Calculations with PBE in VASP 6.6.1 are run on one candidate at a time to find which of 11 germanium-doped crystals has a substitution energy of 2.07 eV, within 0.07 eV.

The change in volume per atom of each candidate, from earlier calculations, is listed below.

| candidate | crystal structure | defect | change in volume (%) |
|---|---|---|---|
| Ca3PCl3 | Pm-3m | Ge-doped, cell of 28 atoms | 1.56 |
| AlIn3BiSb3 | R3m | Ge-doped, cell of 32 atoms | 0.65 |
| AlW2Si3 | P4mm | Ge-doped, cell of 24 atoms | 0.71 |
| RuSi | P2_13 | Ge-doped, cell of 32 atoms | 0.65 |
| Ga6AsN5 | P31m | Ge-doped, cell of 36 atoms | 0.96 |
| SiPbC2 | P-4m2 | Ge-doped, cell of 32 atoms | 1.00 |
| Ga3SbAs2 | P3m1 | Ge-doped, cell of 36 atoms | −1.44 |
| AlGa2SbAs2 | Cm | Ge-doped, cell of 36 atoms | −1.25 |
| Al7As4P3 | C2 | Ge-doped, cell of 28 atoms | 0.74 |
| B2SbAs | R3m | Ge-doped, cell of 28 atoms | −2.16 |
| Cu2HgSiSe4 | I-4 | Ge-doped, cell of 32 atoms | 0.91 |

Earlier results suggest that, within germanium-doped crystals, the substitution energy is mostly higher where the change in volume per atom is larger. This informs the next choice.

First comes Ge-doped Cu2HgSiSe4. Its substitution energy is 0.28 eV. Below target. Next is Ge-doped SiPbC2, whose change in volume per atom is larger, at 1.00 %. It returns 1.05 eV. As the value is below the target, Ge-doped Ca3PCl3 is chosen next for its larger change in volume per atom of 1.56 %. It yields 2.80 eV. Search closed without a match. On the results so far and the rule guiding the search, the wanted crystal should have a change in volume per atom between 1.00 % and 1.56 %, but none of the untried candidates falls within that range. The nearest result was that of Ge-doped Ca3PCl3, at 2.80 eV.